Crystals that contain nickel: selection by density of states near the Fermi level

Among 11 crystals that contain nickel, a crystal is sought whose density of states near the Fermi level is 0.56 states/eV per atom, within 0.04 states/eV per atom. Each candidate is calculated in turn with WC, using SIESTA. Structural relaxation had been carried out earlier with PBEsol, not with the method of these calculations.

Known values of the mean atomic mass for the candidates are as follows.

\begin{tabular}{lrr}
\hline
candidate & structure & mean atomic mass (u) \\
\hline
FeCo2Ni & I-4m2 & 58.1 \\
ScNi2 & cubic Laves & 54.1 \\
InNi2Ag & F-43m & 85.0 \\
HfNiSi2 & Pmn2\_1 & 73.3 \\
Al3Ni & I4/mmm & 34.9 \\
MnNi & CsCl type & 56.8 \\
Al4NiCuW2 & P4/mmm & 74.7 \\
CoNi6Pt & P4/mmm & 75.8 \\
NiSi & P2\_13 & 43.4 \\
CoNi6Pt & Fm-3m & 75.8 \\
Al3Ni & C2/m & 34.9 \\
\hline
\end{tabular}

Earlier results for crystals that contain nickel show that those with a higher mean atomic mass mostly have a higher density of states near the Fermi level. This guides the choice of candidates.

The search begins with MnNi. Its density of states near the Fermi level is calculated as 0.75 states/eV per atom.

The value lies above the target. The next candidate has a lower mean atomic mass: NiSi, at 43.4 u, which gives 0.33 states/eV per atom.

Drawing a straight line through the two latest results gives a mean atomic mass of about 50.7 u. ScNi2, with 54.1 u, is closest among those left and yields 0.72 states/eV per atom.

Status: no match. Wanted mean atomic mass: between 43.4 u and 54.1 u, as inferred from the results so far and the search rule. Untried candidates in that range: none. Closest result: ScNi2, 0.72 states/eV per atom.